### Solution: choosing the pressure that gives SnPb2Se3 (P-3m1) its wanted mean nearest-neighbour distance

Problem: at which pressure does the mean nearest-neighbour distance of SnPb2Se3 (P-3m1) reach 3.0320 Å, within 0.0040 Å? Calculations with MACE-MPA-0 in MACE answer this. Only the following settings are available: 0, 1, 2, 3 and 4 GPa.

The first run, at 0 GPa, gives 3.0723 Å. Here the value is too high. It is known that pressure usually brings the atoms closer together, so 2 GPa is chosen next. The run gives 3.0298 Å. Since this lies within the tolerance of the target value, no further runs are needed. By interpolation, the setting for exactly 3.0320 Å is about 1.90 GPa.